We look for the biaxial strain in the (001) plane that brings the density of Ti4C3N (Pm-3m) to 5.044 g/cm³ within 0.010 g/cm³, calculating with PET-MAD-S 1.6 in UPET 0.3.1. Within this protocol, a run can be made at each of -1.6, -0.8, 0, +0.8 and +1.6 %, and at no setting outside this list.

The first run, at +0.8 %, gives 4.927 g/cm³. So far the result is too low. It is known that stretching a crystal usually lowers its density. The search therefore continues with -0.8 %, and the calculation returns 5.051 g/cm³.

The result lies close enough to the target of 5.044 g/cm³, and the search stops after two runs. An exact value of 5.044 g/cm³ would, by interpolation, lie at about -0.710 %.